Target: a product of resistivity and mean free path of 10.686 ×10⁻¹⁶ Ω m² ± 0.300 ×10⁻¹⁶ Ω m². Candidates: 15 crystals that contain zinc. Method: r2SCAN, the unnamed code, one candidate per run.

The candidates and their volume per atom, as obtained in earlier calculations, are set out below.

```
candidate     structure  volume per atom (Å³)
ZnPt3        Cu3Au type                14.779
ZnNiSb     half-Heusler                16.957
SrMg2ZnIn          I4mm                26.018
ZnAu3              Cmmm                16.814
Zn3Ni            P4/mmm                12.834
Ti3Zn2W          P4/mmm                15.637
ZnCu               Pmma                12.451
ZnGa2          fluorite                17.929
NaZnGe           P4/nmm                20.110
MgScZn2         Heusler                17.459
Y3Zn2Ag          P4/mmm                23.003
Y3Zn2Cu          P4/mmm                22.008
SrZn5            P6/mmm                18.177
Li2ZnAl           F-43m                14.720
Y3Zn2Pd          P4/mmm                22.161
```

Earlier results for crystals that contain zinc show that those with a larger volume per atom mostly have a larger product of resistivity and mean free path. This guides the choice of candidates.

1. The calculation of Ti3Zn2W, as first candidate, yields 14.024 ×10⁻¹⁶ Ω m².
2. Too high. Moving to a smaller volume per atom, the search takes Zn3Ni, whose volume per atom is 12.834 Å³, and obtains 8.410 ×10⁻¹⁶ Ω m².
3. The last two results, taken on a straight line, point to a volume per atom of about 13.970 Å³. The next candidate is therefore Li2ZnAl (14.720 Å³), giving 10.673 ×10⁻¹⁶ Ω m².

This is the crystal that was sought, and the search ends.